Among 10 crystals that contain hafnium, the one sought has a volume per atom of 12.10 Å³, allowing 0.40 Å³. Its volume per atom is obtained candidate by candidate with LDA in GPAW.

Each candidate's mean atomic mass, known beforehand, is given in the following table.

```
candidate     structure  mean atomic mass (u)
Hf2TiWO8           Cmmm                  59.7
Sr2HfGeO6         Fm-3m                  52.2
HfGeS            P4/nmm                  94.4
Y4ZrHfSi2O14         Cm                  41.2
HfSe2          fluorite                 112.1
HfTiO4             Cmmm                  48.4
Hf2GeN4          P2_1/m                  69.4
Hf3SnSe8           C2/m                 107.2
Hf3TiO8           I-42m                  59.3
HfSiO4            I-4m2                  45.1
```

In earlier results for crystals that contain hafnium, crystals whose mean atomic mass is higher mostly had a larger volume per atom. The search follows this rule within the family.

HfTiO4 comes first. Its volume per atom is 11.13 Å³.

The value is below the target. A candidate with a higher mean atomic mass, Sr2HfGeO6 at 52.2 u, gives 11.97 Å³.

That value meets the target of 12.10 Å³, so this crystal is the one looked for.